The question is at which pressure the mean nearest-neighbour distance of CdO (CsCl type) reaches 2.489 Å, within 0.003 Å. This is answered by calculations with M06-SX in VASP 6.6.1. Runs can only be performed at the following settings: 0, 3, 6 and 12 GPa.

A first calculation was made at 12 GPa, giving 2.452 Å. The value so far is too low. Since pressure usually brings the atoms closer together, the next run uses 6 GPa, which gives 2.477 Å. A linear estimate from the last two runs puts the target at about 3.1 GPa. The closest setting available, 3 GPa, was used and gives 2.491 Å. That lies within the tolerance, and no further runs were needed.